Selection by formation energy among crystals of four elements

PBEsol calculations in GPAW, one candidate at a time, seek a formation energy of -1.62 eV/atom (within 0.09 eV/atom) among 10 crystals of four elements.

Earlier calculations provide the volume per atom of every candidate, listed below.

| candidate | structure | volume per atom (Å³) |
|---|---|---|
| Al6Sb3As2P | Cm | 25.5 |
| TaNb2PO10 | Pm | 13.0 |
| Zr2NbVSi4 | Pmm2 | 15.9 |
| MgHgAsBr | R3m | 30.0 |
| ZrCu2PbSe4 | Pm | 22.1 |
| ZnNiAs2Te2 | Pmn2_1 | 24.3 |
| KTiBiO4 | P4/nmm | 13.8 |
| BaCuSnO4 | I4mm | 13.5 |
| MgZnPI | P3m1 | 27.8 |
| Ca2TiSnO6 | I4/m | 11.8 |

The choice is guided by earlier results for crystals of four elements: where the volume per atom is larger, the formation energy is mostly higher as well.

For MgZnPI, the first candidate, the formation energy is -0.45 eV/atom. Too high, hence a smaller volume per atom. Zr2NbVSi4, at 15.9 Å³, gives -0.46 eV/atom. This is too high, so a crystal with a smaller volume per atom comes next: Ca2TiSnO6, with 11.8 Å³. It gives -2.74 eV/atom. The last two results, joined by a straight line, reach the target at a volume per atom of about 13.8 Å³. Of the remaining crystals, KTiBiO4 with 13.8 Å³ is closest. It gives -2.17 eV/atom. Volume per atom of the wanted crystal, as inferred from the results and the search rule: between 13.8 Å³ and 15.9 Å³. No untried candidate lies in this range, so the search stops here. The closest value, -2.17 eV/atom, belongs to KTiBiO4.